This section determines, by PBEsol calculations in Quantum ESPRESSO 7.5, the thickness of a film with (10-10) faces for which the ionisation energy of BP (wurtzite) is 4.928 eV, within 0.030 eV. The admissible settings for a run are limited to 5.5, 8.3, 11 and 13.8 Å.

A first calculation at 11 Å gives a value of 5.004 eV. This value is too high, and a single run does not show which way to go. A second run is therefore made at 8.3 Å, giving 5.128 eV. The next run reverses direction, to 13.8 Å, as the last step moved away from the target. It gives 4.937 eV. As this is within the tolerance of the target value, no further runs were made. The search required three runs.